## Selecting one of the crystals that contain gallium by its maximum instantaneous d-shell moment

We have 8 crystals that contain gallium. We want one whose maximum instantaneous d-shell moment is 1.67 μB, give or take 0.04 μB. The maximum instantaneous d-shell moment comes from PBEsol+DMFT calculations in w2dynamics, one crystal after another. These calculations start from structures relaxed with r2SCAN. The DMFT results are for the paramagnetic state at 600 K.

The table lists the maximum lasting d-shell moment for each candidate. These values come from earlier calculations.

```
candidate   structure  max. lasting moment of a d shell (μB)
GaFe5            Cmmm                                    2.2
VMnGaNi         F-43m                                    0.5
GaNi5P         P4/mmm                                    0.0
Ti3GaC2      P6_3/mmc                                    0.1
GaRh5P         P4/mmm                                    0.1
Ti3Ga      Cu3Au type                                    0.2
GaNi9Ge2        P-3m1                                    0.1
Ga2Co3Ge2        Immm                                    0.2
```

Earlier results for crystals that contain gallium give a useful rule. A larger maximum lasting d-shell moment mostly comes with a larger maximum instantaneous d-shell moment. So the maximum lasting d-shell moment guides the choice. We calculate GaRh5P first. It gives 1.25 μB. The result is below the target. Next: a crystal with a larger maximum lasting d-shell moment, namely VMnGaNi (0.5 μB). Result: 1.98 μB. This is too high. So the next crystal should have a smaller maximum lasting d-shell moment. We take Ti3Ga, with maximum lasting d-shell moment 0.2 μB. It gives 1.67 μB. Done. Ti3Ga has 1.67 μB, close enough to 1.67 μB. In total: three runs.